# Which strain along [0001] under uniaxial stress gives GaInAsP (P3m1) the volume per atom we want?

For GaInAsP (P3m1), which strain along [0001] under uniaxial stress gives a volume per atom of 24.992 Å³, within 0.020 Å³? I find out by running PET-OMat-S calculations in UPET 0.3.1. You can choose among -3, -2, -1 and 0 %, since these are the settings at which runs can be done.

I start at -2 % and get 24.848 Å³. With the value too low, I look at what we know: stretching a crystal usually gives it more volume. This points me to -1 %, and that run gives 24.995 Å³.

That is close enough to 24.992 Å³, and the search ends. An interpolation between the runs gives about -1.02 % for exactly 24.992 Å³.